Using VASP with r2SCAN, we locate the biaxial strain in the (100) plane at which AuPdSn8 (C222) reaches a strain normal to the plane of −3.19 % to within 0.30 %. The available settings are limited to -3, -1.5, +1.5 and +3 %.

The search begins at +1.5 %, which gives −1.35 %.

The current value is too high. Since a crystal that is stretched in a plane usually gets thinner across it, the next run uses +3 % and gives −3.37 %. We reach the target at +3 % with −3.37 %, using two runs altogether.